**Search over share of Se replaced by Te for a chosen lattice parameter c of Ta2Se3S (P3m1)**

Calculations with PBE+D3(BJ) in GPAW were used to find at which share of Se replaced by Te the lattice parameter c of Ta2Se3S (P3m1) came to 12.539 Å, within 0.040 Å. The runs were restricted to the following settings: 0, 33.3, 66.7 and 100 %.

At 66.7 %, the starting point, the result was 12.640 Å. The value lay above the target. Since a single run gave no direction, a second was made at 33.3 %, giving 12.428 Å. Neither 33.3 % nor 66.7 % gave a result within the tolerance, although the two settings were neighbours and their results enclosed the target of 12.539 Å. Of the two, 66.7 % was closer, with 12.640 Å. The target would have been reached at about 51 % on a straight line between them.